# Searching crystals that contain magnesium for a wanted band gap

The task: among 12 crystals that contain magnesium, find one whose band gap is 1.91 eV, within 0.20 eV. We run r2SCAN in GPAW for one crystal at a time. We did not relax the structures with the same method. That step was done with PBE. Here is the mean atomic mass of each candidate. These values are already known.

```
candidate          mean atomic mass (u)
Mg2ZnPd (Heusler)                    55
MgAl2SiO6 (P-6m2)                    20
MgZn2O3 (P3m1)                       34
MgGa2SiO6 (P-6m2)                    29
NaLiMgC2O6 (R3)                      16
K2Mg2SbP (P3m1)                      47
LiMgOs2O6 (R32)                      51
MgSiO3 (C2/c)                        20
MgZnTe2 (P3m1)                       86
MgIn2O4 (spinel)                     45
MgIn2SiO6 (P-6m2)                    38
MgZn2CdO4 (Amm2)                     41
```

Among crystals that contain magnesium, a higher mean atomic mass mostly goes with a smaller band gap, according to earlier results. That helps us pick the next candidate.

We start with Mg2ZnPd. The result is 0.00 eV.

The result is too low. We move to a lower mean atomic mass and take MgZn2O3 (34 u). It gives 1.69 eV.

Using a straight line through the last two results, we aim for a mean atomic mass near 31 u. The best match left is MgGa2SiO6, at 29 u. It gives 0.92 eV.

This is further from the target than before, even though MgGa2SiO6 was chosen by the rule of thumb. Clearly the mean atomic mass is not the only thing that matters. We keep going. We are below the target. So we look for a lower mean atomic mass. MgAl2SiO6, at 20 u, gives 1.98 eV.

This is the crystal we were looking for.